Picking one of the crystals that contain lead by its effective hole mass

We have 15 crystals that contain lead. We want one with an effective hole mass of 0.536 mₑ, give or take 0.030 mₑ. Each candidate is calculated separately with PBE in SIESTA. Keep in mind how the structures were prepared. They were relaxed earlier with PBEsol. Here is a table of the minimum direct gap for all candidates. The values come from earlier calculations.

| candidate | structure | minimum direct gap (eV) |
|---|---|---|
| Pb5TeSe2S2 | I4mm | 0.431 |
| BaHf2PbO6 | Pm | 3.965 |
| LaTaPb2O6 | C2/m | 1.961 |
| Hf3SnPb2O9 | P4/mmm | 2.159 |
| Hg3PbS4 | R3m | 0.528 |
| ZrHfPb2O6 | I4/m | 2.298 |
| HfSnPb2O6 | I4/m | 2.440 |
| HfAl2PbO6 | I-42m | 3.357 |
| ZrPbBi2O6 | R32 | 1.105 |
| Ti2SnPbO6 | P4/mmm | 1.032 |
| Cs2Pb2I3Br3 | Pmmm | 1.163 |
| Si5Ge6Pb | C2 | 0.615 |
| HfTiPb2O6 | I4mm | 2.628 |
| ZrHfPb2O6 | I4mm | 2.638 |
| ZrAl2PbO6 | R32 | 2.758 |

For crystals that contain lead, a larger minimum direct gap mostly goes with a larger effective hole mass. Earlier results show this. It helps us pick the next candidate.

First we calculate HfAl2PbO6. The result is 0.756 mₑ.

The result is above what we want. We turn to HfTiPb2O6, which has a smaller minimum direct gap of 2.628 eV. Its calculation gives 0.521 mₑ.

This is the crystal we were looking for. The search stops here.